# Tuning the lattice parameter c of MoP (WC type) through the share of P replaced by As

The lattice parameter c of MoP (WC type) is to be brought to 3.32 Å, within 0.01 Å, by choosing the share of P replaced by As. Calculations use PBEsol in VASP. Only the settings 0, 33.3, 66.7 and 100 % are available for calculation.

Run 1 is at 0 % and gives 3.17 Å. At the starting setting, which lies at one end of the range, the value came out too low. All remaining candidates lie on one side of this setting. Of these, 33.3 % was run next. Its result is 3.22 Å. The last two runs, joined by a straight line, point to about 100 %. The closest available setting, 100 %, gives 3.32 Å. The target is met within the tolerance. The search ends with this run.

All runs described above are collected in the following table in chronological order.

| share replaced (%) | c (Å) |
|---|---|
| 0 | 3.17 |
| 33.3 | 3.22 |
| 100 | 3.32 |